# Search among crystals that contain arsenic for a specified entropy at 298 K

For a set of 10 crystals that contain arsenic, a candidate with an entropy at 298 K of 41.1 J/(K·mol of atoms), within 0.8 J/(K·mol of atoms), was sought. The calculations were performed with VASP and PBEsol, one candidate at a time. The mean atomic mass of each candidate, which is already known, is listed in the following table.

<table>
<tr><th>candidate</th><th>structure</th><th>mean atomic mass (u)</th></tr>
<tr><td>CoAsS</td><td>P2_13</td><td>55.30</td></tr>
<tr><td>Nb4Fe4Sb3As</td><td>P-43m</td><td>86.27</td></tr>
<tr><td>Ba2Mg4BiAs3</td><td>Cm</td><td>80.56</td></tr>
<tr><td>V3As</td><td>Pm-3n</td><td>56.94</td></tr>
<tr><td>AlBAs2</td><td>R3m</td><td>46.91</td></tr>
<tr><td>GaAs</td><td>NiAs type</td><td>72.32</td></tr>
<tr><td>NiAs</td><td>NiAs type</td><td>66.81</td></tr>
<tr><td>CaRu2As2</td><td>I4/mmm</td><td>78.41</td></tr>
<tr><td>Ga2BAs3</td><td>P3m1</td><td>62.50</td></tr>
<tr><td>AlIn2As3</td><td>P-3m1</td><td>80.23</td></tr>
</table>

Candidates were selected with the help of earlier results for crystals that contain arsenic, which show that a higher mean atomic mass mostly coincides with a higher entropy at 298 K.

For NiAs, the first candidate, the entropy at 298 K was calculated as 33.3 J/(K·mol of atoms). Since the value fell short of the target, AlIn2As3, with a higher mean atomic mass of 80.23 u, was calculated next, yielding 41.5 J/(K·mol of atoms). This crystal matches the target of 41.1 J/(K·mol of atoms) within the tolerance and was accordingly taken as the result of the search.